The task is to determine the pressure at which the lattice parameter a of KLaSn2O6 (P4/mmm) reaches 4.0131 Å, within 0.0040 Å. This is addressed by calculations with WC in SIESTA. Only the following settings can be evaluated: 0, 2.5, 5, 7.5 and 10 GPa.

A first calculation at 0 GPa yields 4.0774 Å. At this stage the result is too high. It is known that pressure usually shortens the lattice parameters. The search therefore moves to 2.5 GPa, where the value is 4.0543 Å. Drawing a straight line through the two most recent results gives an estimate of about 7.0 GPa. At 7.5 GPa, the nearest setting available, the value is 4.0148 Å. This is within the tolerance of the target, and the search ends.